### Searching among crystals that contain niobium for a given density

The search concerns 10 crystals that contain niobium, and the goal is a density of 8.19 g/cm³, within 0.10 g/cm³. With PBEsol in VASP 6.6.1, the candidates are calculated one at a time. Already available for all candidates is the mean atomic mass, listed in the following table.

```
candidate     structure  mean atomic mass (u)
LiNbO3             R-3c                    30
NbP         zinc blende                    62
Nb2BiN             R-3m                   102
Nb2N              P-3m1                    67
K4TaNb3O12         Cmmm                    40
ZrNbFe4           F-43m                    68
LaNb2       cubic Laves                   108
NbH                Cmme                    47
Nb2SnC         P6_3/mmc                    79
NbP             WC type                    62
```

Within crystals that contain niobium, earlier results show the density mostly rising as the mean atomic mass does, so that a higher mean atomic mass points to a higher density. This guides the selection.

The search starts with Nb2SnC. Its density is 8.46 g/cm³. Since the value exceeds the target, the search moves to ZrNbFe4, whose mean atomic mass of 68 u is lower. Its result is 8.55 g/cm³. Against expectation, the calculation for ZrNbFe4 leads away from the target. Since the mean atomic mass does not account for everything, more candidates have to be tried. With the last value too high, NbP (WC type) is taken next, as its mean atomic mass (62 u) is lower. The calculation yields 6.61 g/cm³. A straight line through the last two results puts the target at a mean atomic mass of about 67 u. Of the crystals left, Nb2N comes nearest, at 67 u, and gives 8.24 g/cm³. This crystal is the one sought, and the search ends after four runs.